Using UPET 0.3.1 with PET-OMat-S, candidates among 9 crystals of space group P3m1 are calculated one by one until one has a maximum zone-centre phonon frequency without LO shift of 235.4 cm⁻¹, within 20.0 cm⁻¹. The table below gives the mean nearest-neighbour distance of the candidates as found in earlier calculations.

| candidate | mean nearest-neighbour distance (Å) |
|---|---|
| Zn4Hg4SeS7 | 2.451 |
| AlBPN | 1.782 |
| Zn5CuTe6 | 2.646 |
| InAuTe2 | 2.795 |
| In2Cu2Au | 2.633 |
| Mg2CdHg3O6 | 2.299 |
| Mg6TeSe4S | 2.583 |
| Y3Sc2InN6 | 2.362 |
| MgCdCo2O4 | 2.023 |

For crystals of space group P3m1, earlier results link a larger mean nearest-neighbour distance with a lower maximum zone-centre phonon frequency without LO shift in most cases. Candidates are picked with this in mind. First candidate: Mg2CdHg3O6, with a maximum zone-centre phonon frequency without LO shift of 448.3 cm⁻¹. The result is above target. Next comes In2Cu2Au, whose mean nearest-neighbour distance is larger at 2.633 Å, and it gives 193.3 cm⁻¹. A straight line through the last two results puts the target at a mean nearest-neighbour distance of about 2.578 Å. Nearest among those left is Mg6TeSe4S (2.583 Å), which gives 358.6 cm⁻¹. Closest so far: In2Cu2Au, at 193.3 cm⁻¹. The search rule and the results point to a mean nearest-neighbour distance from 2.583 Å to 2.633 Å for the wanted crystal, and no untried candidate has one in that range. Search closed after three runs with no crystal found.